Which of 10 crystals of space group P1 has a formation energy of −0.674 eV/atom, within 0.050 eV/atom? Candidates are run in turn with MACE-MPA-0 in MACE.

Starting point: volume per atom per candidate, from earlier calculations.

| candidate | volume per atom (Å³) |
|---|---|
| Ga2In4As3P3 | 26.04 |
| LuTaO4 | 12.79 |
| Si2GePbN4O2 | 14.47 |
| HfV3Se8 | 20.59 |
| AlGa2InSb4 | 31.32 |
| SiGeC2O8 | 12.94 |
| Ta4Nb2CN2 | 13.80 |
| ZrHfCN | 12.37 |
| Zr3HfSe8 | 23.37 |
| MgZn3Si4N8 | 10.69 |

Guiding rule, from earlier results for crystals of space group P1: the volume per atom and the formation energy mostly rise together, so a larger volume per atom points to a higher formation energy.

The first candidate is ZrHfCN. Its formation energy comes out as −1.317 eV/atom.

The value falls short of the target. Next is Si2GePbN4O2, which has a larger volume per atom (14.47 Å³). Result: −0.873 eV/atom.

The result is too low. HfV3Se8, with a larger volume per atom (20.59 Å³), follows and gives −0.641 eV/atom.

This is the crystal that was looked for, and the search ends.